We want to find the pressure at which LiO (P6_3/mmc) has a change in volume per atom of -5.891 %, give or take 0.200 %. To get there, we run PET-MAD-S 1.6+D3(BJ) in UPET. We can only run it at 1.5, 3, 4.5 and 6 GPa, so those are the settings to pick from.

The first run, at 1.5 GPa, gives -1.694 %. Here the first run already used the outermost setting and landed too high. With only one side left to try, we take 4.5 GPa, and the result is -4.673 %. If you draw a straight line through the last two points, it reaches the target near 5.7 GPa. So we go to 6 GPa, the closest available, and get -5.998 %. So we're within the tolerance, and that ends the search.